## Which biaxial strain in the (001) plane brings the mean nearest-neighbour distance of KLaRu2O6 (P4/mmm) to its target value

Our aim was to locate the biaxial strain in the (001) plane at which KLaRu2O6 (P4/mmm) has a mean nearest-neighbour distance of 2.133 Å, allowing a deviation of 0.001 Å, and we did this through a series of SevenNet-0 calculations in SevenNet. The set of settings we were able to run comprises -2.25, -1.5, -0.75 and 0 % and nothing else.

The first run, at 0 %, gave 2.136 Å.

Since stretching a crystal usually moves its atoms apart, and the value found so far was too high, the search shifted to −0.75 %, where the result was 2.133 Å. This lies within the tolerance, so the search ended here after two runs.